Using r2SCAN in VASP, we determine the biaxial strain in the (001) plane at which VRh2Sn (I4/mmm) attains a volume per atom of 15.237 Å³, to within 0.010 Å³. We compute this quantity only at -0.5, 0, +0.5 and +1 %.

At +1 %, the calculation yields 15.380 Å³. So far the value is too high. The known trend that stretching a crystal usually gives it more volume points toward +0.5 %, and the run there produces 15.313 Å³. From a linear estimate, the target lies at about -0.07 %. The nearest setting we can use is 0 %, and it yields 15.242 Å³. With this value inside the tolerance around the target of 15.237 Å³, the search concludes.